# The pressure at which TaVO5 (P2/m) reaches a target lattice parameter a

The aim is to find the pressure that brings the lattice parameter a of TaVO5 (P2/m) to 3.7850 Å within 0.0080 Å. We calculate this with vdW-DF-cx in SIESTA 5.4.2. We compute this quantity only at 0, 2.5, 5 and 10 GPa.

The first run, at 0 GPa, gives 3.8238 Å.

So far the value is too high. The known trend that pressure usually shortens the lattice parameters points toward 2.5 GPa, and the run there produces 3.7799 Å.

With this value inside the tolerance around the target of 3.7850 Å, the search concludes.

Between the runs, an interpolation gives exactly 3.7850 Å at roughly 2.21 GPa.